Using VASP with PBEsol, several runs were made to find the biaxial strain in the (10-10) plane at which Ga5InN6 (P31m) has a volume per atom of 12.149 Å³, allowing a difference of 0.030 Å³. Only a fixed set of settings is available for the runs, namely -2, -1, 0, +1 and +2 %.

The value at -1 %, the first setting tried, is 11.817 Å³. Because stretching a crystal usually gives it more volume, and the value at this point is too low, it makes sense to move to 0 %. This run gave 11.971 Å³.

The last two results suggest, using a straight line, that the target lies at about +1.2 %. The run at +1 %, the nearest available setting, gives 12.132 Å³. Since this lies within the tolerance, no further runs are needed.